**SiGe (zinc blende): adjusting share of Si replaced by Pb to obtain a required lattice parameter a**

For SiGe (zinc blende), the question is which share of Si replaced by Pb yields a lattice parameter a of 6.1680 Å, within 0.0400 Å. The answer is sought through PET-MAD-S 1.6 calculations performed with UPET. The runs were restricted to 0, 25, 50, 75 and 100 %, and no other settings can be evaluated.

The run at 50 % returns 5.9455 Å. Since the value is too low and the direction is not yet known, 100 % is tried next. The result is 6.3681 Å.

From the last two runs, a linear estimate puts the target at approximately 76 %. The nearest setting that can be used is 75 %, which gives 6.1575 Å. This lies within the tolerance, and the search ends here.